Screening crystals of three elements for a given maximum zone-centre phonon frequency without LO shift

Among 12 crystals of three elements, one with a maximum zone-centre phonon frequency without LO shift of 684.49 cm⁻¹, within 20.00 cm⁻¹, is sought. Candidates are calculated one at a time with LDA in VASP 6.6.1. From earlier calculations, the volume per atom of every candidate is already known.

```
candidate             volume per atom (Å³)
Rb2ICl (R-3m)                       38.254
CaClF (P4/nmm)                      15.863
SnSeS (P3m1)                        23.175
Pt6SiGe2 (P-62m)                    14.707
MnCrGa2 (Heusler)                   12.343
AgGaS2 (I-42d)                      20.321
TaNbSi2 (Pmmm)                      15.198
MgSnN2 (R3m)                        13.718
WTeSe (P-6m2)                       21.812
Si2Ge3C (I-4m2)                     17.558
LiZnP (half-Heusler)                14.719
ScAlN2 (P-6m2)                      11.380
```

For crystals of three elements, earlier results show that the maximum zone-centre phonon frequency without LO shift is mostly lower when the volume per atom is larger, so the next candidate is chosen with that in mind.

The first candidate is Rb2ICl, and its maximum zone-centre phonon frequency without LO shift comes out as 123.71 cm⁻¹.

That lies below the target. Choosing a smaller volume per atom leads to MgSnN2, at 13.718 Å³, which gives 677.76 cm⁻¹.

This crystal meets the target within the tolerance, which ends the search.